The question addressed is at which share of Sc replaced by Y the lattice parameter b of CuScO2 (R-3m) reaches 3.2056 Å, within 0.0200 Å. This is answered by r2SCAN calculations in the unnamed code. Calculations can be carried out only at the following settings: 0, 33.3, 66.7 and 100 %.

A first run was made at 33.3 %, giving 3.3201 Å. This value is too high, and from a single run the direction of the correction cannot be told, so a second run was made at 0 %. It gave 3.2157 Å. The result lies within the tolerance of the target, and no further runs are made. In total, two runs were required.